I looked for a crystal among 10 crystals of space group Pm-3m that contain oxygen with a lattice parameter a of 5.6124 Å, give or take 0.0600 Å. Each candidate was calculated in turn with LDA in ABINIT. The table below lists the mean atomic mass of each candidate, which was already known.

```
candidate,mean atomic mass (u)
Ba4S3O,82.69
BaSr3O4,58.02
Sr4TeO3,65.76
Sr3CdO4,54.91
Sr4Te3O,93.66
Sr3MgO4,43.90
Ba4SO3,78.67
Ca3SnO,50.99
Sr3ZnO4,49.03
Mg3ZnO4,25.29
```

Among crystals of space group Pm-3m that contain oxygen, a higher mean atomic mass has mostly gone with a larger lattice parameter a in earlier results, so I let that guide which candidate to try. First candidate: Mg3ZnO4, with 4.1740 Å. Too low. I moved to Sr4TeO3, whose mean atomic mass is higher at 65.76 u, and got 5.6228 Å. This crystal fits the target within the tolerance, and I stopped the search after two runs.